I want to find the biaxial strain in its plane at which the film height of AlGaIn4Te3Se3 (single layer) reaches 5.484 Å, within 0.006 Å, using PBEsol calculations in GPAW. For this, I am restricted to runs at -1.5, -0.75, 0, +0.75 and +1.5 %.

I started at 0 % and got 5.495 Å. Too high. With a single point I cannot tell the direction, so I tried −0.75 % as well and got 5.527 Å. Wrong direction. Next is +0.75 %, on the other side, which gives 5.463 Å. No setting hits the target. 0 % and +0.75 % are neighbours, and 5.484 Å lies between their results, but neither is within tolerance. The closest is 0 % with 5.495 Å. A straight line between the two reaches 5.484 Å at about +0.26 %.